Which of 10 crystals of three elements has a volume per atom of 24.7 Å³, within 0.5 Å³? We calculate the volume per atom for one candidate at a time, with rev-vdW-DF2 in CP2K.

Each candidate's mean atomic mass is already available:

| candidate | structure | mean atomic mass (u) |
|---|---|---|
| Ge3Sn3N8 | P-6 | 49 |
| SrTiO3 | P4mm | 37 |
| TaNbP2 | Imm2 | 84 |
| CaSb2O6 | P-31m | 42 |
| ZrHf3N4 | P4/mmm | 85 |
| WSnTe4 | P2/m | 135 |
| Hf4Se7S | P3m1 | 108 |
| VW2Si6 | Immm | 65 |
| GaInN2 | I-42d | 53 |
| Hf2Se3S | P-3m1 | 104 |

Earlier results for crystals of three elements show that those with a higher mean atomic mass mostly have a larger volume per atom. We use this to guide the choice.

1. The first candidate is WSnTe4, with a volume per atom of 30.6 Å³.
2. To come down, we choose Hf2Se3S, whose mean atomic mass is lower, at 104 u. Its result is 24.5 Å³.

This is the crystal we were looking for.